Among 14 crystals of space group I-42d, we look for one whose density lies within 0.090 g/cm³ of 4.409 g/cm³. The calculations use VASP 6.6.1 at the mBEEF level, one candidate at a time.

The table below gives the known mean atomic mass of every candidate.

```
candidate,mean atomic mass (u)
GaAlP2,40
ZnBeS2,35
CdSiSb2,96
AlCuS2,39
AgGaS2,60
LiGaS2,35
MgSiAs2,51
CdZnS2,60
SiSnAs2,74
ZnSiP2,39
SiPbAs2,96
MgZnS2,38
Ga2GeSe,73
CdSiAs2,73
```

Earlier results for crystals of space group I-42d show that those with a higher mean atomic mass mostly have a higher density, and this guides the choice of the next candidate. The calculation for SiSnAs2, the first candidate, yields a density of 5.069 g/cm³. The result lies above the target. We therefore move to a lower mean atomic mass and try CdZnS2 (60 u), which gives 4.443 g/cm³. With this result inside the tolerance, the crystal sought has been found.